Here the biaxial strain in the (010) plane is varied until the minimum direct gap of ScAl2GaN4 (Cm) comes to 3.087 eV, allowing 0.020 eV either way. Each run is a PBE calculation in ABINIT. Only the following settings can be run: 0, +0.8, +1.6 and +2.4 %.

A first run at 0 % comes out at 3.165 eV.
The first run used a setting at one end of the range, and its value came out too high. That leaves only the settings on one side, so the next run uses +0.8 %. It gives 3.118 eV.
A straight line through the last two runs reaches the target at about +1.33 %. The nearest available setting is +1.6 %, which gives 3.029 eV.
Between the neighbouring settings +0.8 % and +1.6 % the result passes through 3.087 eV, but neither run lands within tolerance, so no setting qualifies. The nearest is +0.8 %, giving 3.118 eV. A linear estimate between the two places the target near +1.08 %.